### Target shear modulus among crystals of four elements

Goal: a shear modulus of 35.1 GPa, within 4.0 GPa, among 16 crystals of four elements. One candidate per run, calculated with PBE in the unnamed plane-wave code.

The formation energy of every candidate is known from earlier calculations and is listed below.

| candidate | formation energy (eV/atom) |
|---|---|
| Tl3AsSeS2 (Cm) | -0.319 |
| ScZnTlO4 (R3m) | -1.836 |
| Sn3Pb3Te5S (Pmmm) | -0.336 |
| Sc4AlInN6 (C2/m) | -1.333 |
| Sc6Al2CN (Fm-3m) | -0.866 |
| SiGeN2O (P2_1) | -1.050 |
| YScInN3 (Imm2) | -1.039 |
| BaLaNi2O6 (P4/mmm) | -1.821 |
| ScNb2VB4 (Amm2) | -0.659 |
| NbAu3Se3S (R3m) | -0.370 |
| MgSi2SnO7 (C2) | -2.451 |
| Sr3LiTaO6 (R-3c) | -2.824 |
| ScAl2In3N6 (P31m) | -0.595 |
| Ca2Be4AsP3 (Cm) | -0.716 |
| GaIn2As2N (Imm2) | -0.017 |
| ZrHfSiGe (Pmma) | -0.518 |

For crystals of four elements, the shear modulus is mostly lower where the formation energy is higher, according to earlier results. The next candidate is chosen on this basis. Run 1: NbAu3Se3S, giving 17.3 GPa. This is too low, so the next candidate has a lower formation energy: Ca2Be4AsP3, with -0.716 eV/atom. It gives 56.2 GPa. The linear estimate from the last two results is a formation energy of about -0.528 eV/atom. The closest candidate left is ZrHfSiGe, at -0.518 eV/atom, which gives 37.6 GPa. This crystal is the one sought, and the search ends.